# Pressure of HgSe (zinc blende) as a function of isotropic strain

I wanted to know at which isotropic strain the pressure of HgSe (zinc blende) reaches −5.2 GPa, within 0.4 GPa. I answered this with calculations using r2SCAN in the unnamed code. The answer has to come from runs at -1.18, +0.84, +1.1, +2.47 and +5.54 %, as I cannot run at any other setting.

I started at +2.47 %, which gives −3.1 GPa. So far the value is too high. Since compressing the lattice raises the pressure, I moved to +5.54 %, which gives −5.4 GPa. With this result the search is finished, after two runs in total. From an interpolation between the runs, I estimate that exactly −5.2 GPa is reached near +5.273 %.